In this section I look among 15 crystals of space group P2_1/c for one whose formation energy is -2.36 eV/atom, to within 0.10 eV/atom. Each candidate was calculated in turn with PBE, using VASP.

I list here the mean atomic mass of the candidates, a quantity already available for all of them.

```
candidate	mean atomic mass (u)
Li2ZnO2	22.3
TiWO4	49.3
CdNiSb4	109.7
CaMgTe4	95.8
WMoO4	57.3
SrNi2P3	49.7
BaMgTe4	112.0
PrGa2NiPt	106.8
LuTaO4	70.0
Cs2Se	114.9
SnSiO4	35.1
HfS2	80.9
Li3CuF6	19.8
HfCrFeSn2	104.8
SrMgTe4	103.7
```

Earlier results for crystals of space group P2_1/c show that those with a higher mean atomic mass mostly have a higher formation energy. I use this to guide the choice of the next candidate.

A first calculation, for CaMgTe4, gives -0.79 eV/atom. Too high. The next choice is therefore SnSiO4, with a lower mean atomic mass of 35.1 u. Its result is -2.03 eV/atom. This is too high, so I turned to a crystal with a lower mean atomic mass: Li2ZnO2, whose mean atomic mass is 22.3 u. It gives -1.63 eV/atom. The result for Li2ZnO2 moved away from the target, contrary to the rule of thumb, so the mean atomic mass is evidently not all that matters. I continue the search nonetheless. As the value is too high, I went on to Li3CuF6, whose mean atomic mass of 19.8 u is lower. The calculation gives -2.33 eV/atom. That matches the target of -2.36 eV/atom, and the search among the crystals is complete.